Choice of pressure for a target longitudinal speed of sound in ZnO (wurtzite)

For ZnO (wurtzite), the longitudinal speed of sound is to be brought to 5.93 km/s, within 0.02 km/s, by choice of pressure. Each run is a calculation with PET-OMAD-S in UPET 0.3.1. Runs can be carried out at 0, 4, 8 and 12 GPa and at no other setting.

At 8 GPa, the first run yields 6.08 km/s. Too high. To find the direction, a second run follows at 0 GPa, with the result 5.82 km/s.

A line through the last two points meets the target at about 3.4 GPa. The run at 4 GPa, the nearest setting, yields 5.93 km/s. This meets the target: at 4 GPa, the value is 5.93 km/s. The search took three runs.